Goal: a volume per atom of 7.5 Å³, within 0.7 Å³, among 12 crystals of space group C222_1. Candidates are calculated singly with r2SCAN in the unnamed plane-wave code.

For all candidates, the mean atomic mass is known in advance:

| candidate | mean atomic mass (u) |
|---|---|
| SiCO4 | 17.3 |
| GeO2 | 34.9 |
| SnO2 | 50.2 |
| AlGa2Sb2As | 80.8 |
| NaLiAl2Se4 | 50.0 |
| CO2 | 14.7 |
| Ga2InN3 | 49.4 |
| NaLiAl2O4 | 18.5 |
| BaSrSi4 | 56.2 |
| AlGa2AsN2 | 44.9 |
| Mg2CdHg2Te5 | 120.0 |
| AlGaInSb2P | 81.0 |

Among crystals of space group C222_1, a higher mean atomic mass mostly goes with a larger volume per atom, as earlier results show. The search uses this to pick candidates. First comes Ga2InN3, whose volume per atom is 12.7 Å³. The result is too high. With a lower mean atomic mass of 34.9 u, GeO2 is next and gives 16.2 Å³. The result for GeO2 moved away from the target, against the rule of thumb. So the mean atomic mass is not all that counts, and the search goes on. Since the value lies above the target, we choose SiCO4 for its lower mean atomic mass, 17.3 u. Its result is 10.1 Å³. This is too high, so the next candidate has a lower mean atomic mass: CO2, at 14.7 u. It gives 7.8 Å³. This is the crystal sought. It was found after four runs.